Finding the biaxial strain in the (001) plane that sets the density of SiC (zinc blende)

Goal: the biaxial strain in the (001) plane where SiC (zinc blende)'s density comes to 3.199 g/cm³, within 0.009 g/cm³. Calculations are done with PBE+D3 in GPAW. The choice of setting is limited to -3, -2, -1 and 0 %.

First run: 0 %. Result: 3.179 g/cm³. The result is too low. Recall that stretching a crystal usually lowers its density. We therefore try −2 % and get 3.267 g/cm³.

The target is between the values at −2 % and 0 %. We try −1 % and get 3.222 g/cm³. Settings −1 % and 0 % are neighbours. The target 3.199 g/cm³ lies between their results. Neither result is close enough. 0 % comes closest, with 3.179 g/cm³. On a straight line between the two, the target is reached at about −0.5 %.